# Finding the pressure that gives GaSb (wurtzite) the wanted density

For GaSb (wurtzite), we search for the pressure that gives a density of 5.676 g/cm³, with a tolerance of 0.020 g/cm³. The calculations use PBEsol in VASP. The available settings are 0, 1, 2, 3 and 4 GPa. Nothing in between can be computed.

At 3 GPa, our first calculation gives 5.871 g/cm³.

We know that pressure raises the density. With the current value too high, that points towards 1 GPa, and the run there gives 5.682 g/cm³. This is within the tolerance of the target, so the search stops here.